You wanted to know what pressure brings the lattice parameter a of GaCu3N (Pm-3m) to 3.92 Å, give or take 0.01 Å. I ran r2SCAN calculations in the unnamed code to find out. I should mention that I'm limited to 0, 2.5, 5, 7.5 and 10 GPa, and runs at any other setting aren't possible.

At 0 GPa, the starting point, the result was 3.94 Å.

So far the value had come out too high. As pressure usually shortens the lattice parameters, the sensible next step was 2.5 GPa, and that run gave 3.91 Å. That falls within the tolerance, so no further runs were needed.